Adjustment of the biaxial strain in the (001) plane for a chosen in-plane stress of GeSn3O8 (I-42m)

At what biaxial strain in the (001) plane does the in-plane stress of GeSn3O8 (I-42m) come to 9.23 GPa, within 1.00 GPa? Calculations with PBEsol in the unnamed code provide the answer. Only a fixed set of settings could be run, namely -2.4, -1.2, +1.2 and +2.4 %.

A first run at −2.4 % resulted in −10.40 GPa. It is known that more stretching needs more tensile stress. Because the current value was too low, this pointed to +1.2 % as the next setting, and the run there gave 4.79 GPa.

A straight line through the last two runs reaches the target at about +2.3 %. The nearest available setting is +2.4 %, and it gave 9.19 GPa. This is within the tolerance, so the search ended there after three runs.